## Crystals that contain scandium with a specified formation energy

The task is to find, among 8 crystals that contain scandium, one with a formation energy within 0.100 eV/atom of -1.076 eV/atom. Each candidate requires a separate PBE calculation in VASP 6.6.1.

For each candidate, the mean nearest-neighbour distance is available from earlier calculations. The values are these:

```
candidate   structure  mean nearest-neighbour distance (Å)
Sc2Al3InN6       Amm2                               2.0593
ScInSe3            Cm                               2.6498
LaScRu2O6          R3                               2.0887
ScAlMgO4          R3m                               1.9452
ScAlO3         I4/mcm                               1.9249
Sc3InN4          Cmmm                               2.2563
Sc2Si2B        I4/mmm                               2.2112
ScAg2          I4/mmm                               2.9308
```

For crystals that contain scandium, earlier results indicate that the formation energy is mostly higher where the mean nearest-neighbour distance is larger. The search uses this as a guide.

The first candidate is Sc3InN4, with a formation energy of -1.324 eV/atom. Since the value lies below the target, ScInSe3 is chosen for its larger mean nearest-neighbour distance of 2.6498 Å. It yields -1.039 eV/atom. This crystal is the one sought, and the search ends after two runs.